Calculations with PBEsol in VASP 6.6.1 are used to find the share of Ge replaced by Si at which AlMoGe (P3_212) has a formation energy of -0.460 eV/atom. A deviation of up to 0.007 eV/atom is accepted. The search is limited to the settings 0, 33.3, 66.7 and 100 %, since runs are possible there and nowhere else.

Starting at 66.7 %, the calculation gives -0.408 eV/atom. This is above the target, and one run cannot tell which way to move. A second run at 0 % gives -0.317 eV/atom.

The direction was wrong. Going to the other side, at 100 %, the calculation gives -0.457 eV/atom. This is within the tolerance, and the search ends after three runs.